The task is to find the thickness of a film with (001) faces giving HfO2 (I4_1/amd) a band gap of 3.703 eV, to within 0.020 eV. Runs are done with PBEsol in VASP 6.6.1. Only the settings 5.2, 7.8, 10.5 and 13.1 Å are available for runs.

Starting at 5.2 Å gives 3.908 eV. Result of the first run: too high, at the end of the range of settings. The search therefore continues on the one remaining side, with 10.5 Å, which gives 3.578 eV. Since the target falls between 5.2 Å and 10.5 Å, we try 7.8 Å and get 3.713 eV. The result meets the target of 3.703 eV within tolerance, and the search is complete.

Runs to date, in order of execution:

```
thickness (Å)  band gap (eV)
5.2                    3.908
10.5                   3.578
7.8                    3.713
```